For InCd2Ag4Pd (R-3m), the pressure is sought at which the volume per atom equals 17.863 Å³ to within 0.050 Å³. The calculations use PBE in SIESTA. Runs may be made at 0, 1.5, 3, 4.5 and 6 GPa. No other settings are possible.

The first run, at 0 GPa, gives 18.937 Å³. As pressure lowers the volume per atom, and the present result is too high, the setting 3 GPa lies on the appropriate side. Its run gives 18.337 Å³. A straight line through the last two runs reaches the target at about 5.4 GPa. The nearest setting available is 6 GPa, which gives 17.841 Å³. The target is 17.863 Å³, and this result falls within the tolerance. The search ends after three runs.